We vary the number of layers for WS2 (R3m). The goal is a band gap of 1.003 eV, within 0.050 eV. The calculations use PBEsol in FLEUR. Before these calculations, all structures were relaxed with PBE+D3(BJ). The runs are limited to 1, 2, 3 and 4 layers.

The first run is at 1 layer. It gives 1.916 eV. The first run used the setting at one end of the range, and its result was too high. Only settings on one side of it are left. The next run uses 2 layers. It gives 1.336 eV.

We moved toward the target but did not reach it. We continue to 3 layers. This gives 1.096 eV. The result moved toward the target and stopped short. The next setting is 4 layers, further on. It yields 0.981 eV. The tolerance is met. The search took four runs in total.

Every run from this section appears in the following table. The rows follow the order of the runs.

```
layers,band gap (eV)
1,1.916
2,1.336
3,1.096
4,0.981
```